Screening of crystals that contain magnesium for a chosen band gap

We seek, among 10 crystals that contain magnesium, a crystal whose band gap equals 2.1 eV to within 0.1 eV. Each candidate is computed in turn with PBE0@PBE in GPAW. Geometry relaxation had been carried out with PBE before these calculations.

The table below lists the known mean atomic mass of every candidate.

```
candidate,structure,mean atomic mass (u)
Mg3Se2S,P3m1,43.8
Mg3HgSeS3,P3m1,56.1
Mg3ZnO4,Pm-3m,25.3
MgZnCdO3,Cm,41.7
MgCdTeS,R3m,74.1
Mg2Al2O5,P-1,20.3
MgZnSeS,P3m1,50.2
Mg2CdO3,Immm,34.8
Mg4PBr5,P-62m,52.8
MgSiN2,Pna2_1,20.1
```

Among crystals that contain magnesium, a higher mean atomic mass has mostly gone with a smaller band gap in earlier results. The choice of candidates follows this trend.

We begin with Mg3ZnO4, obtaining 4.7 eV. Next is Mg3HgSeS3, whose mean atomic mass of 56.1 u is higher. Its result is 2.3 eV. A higher mean atomic mass is needed, and MgCdTeS (74.1 u) is calculated next, returning 2.1 eV. With this, the crystal sought is found after three runs.